We want the biaxial strain in the (001) plane at which MgF2 (rutile) has a strain normal to the plane of 0.98 %, give or take 0.10 %. The runs below use CHGNet 0.3.0 in the chgnet package. The settings available are -1.6, -0.8, +0.8 and +1.6 %. No other values can be run.

Starting at −0.8 %, the run gives 0.54 %.

At this point the result is too low. The physics helps here: a crystal that is stretched in a plane usually gets thinner across it. So −1.6 % is the sensible next step, and it returns 1.02 %.

The result is within the tolerance around the target, which ends the search after two runs.

For exactly 0.98 %, interpolation between the runs gives about −1.533 %.